Finding the strain along [001] under uniaxial stress at which HfO2 (P4_2/nmc) reaches a given minimum optical phonon frequency

Here it is shown how the strain along [001] under uniaxial stress can be found at which the minimum optical phonon frequency of HfO2 (P4_2/nmc) equals 70.48 cm⁻¹ to within 1.00 cm⁻¹. Each run is a calculation with PET-OMat-S in UPET. It should be kept in mind that runs are possible at -2, -1, 0, +1 and +2 % and at no other settings.

The first run is made at 0 %, and a value of 54.34 cm⁻¹ is obtained. Here the result lies too low. To find out which way to go, a second run is needed, and it is made at +1 %. A value of 47.23 cm⁻¹ is obtained. A linear estimate from the last two runs puts the target at about −2.3 %. Since the nearest setting that can be used is −2 %, the next run is made there. It gives 70.01 cm⁻¹. The difference from the target, 70.48 cm⁻¹, is now within the tolerance, so the search can be ended.

In the following table, the runs are shown in the sequence in which they were made.

| strain (%) | min. optical phonon at Γ (cm⁻¹) |
|---|---|
| 0 | 54.34 |
| 1 | 47.23 |
| −2 | 70.01 |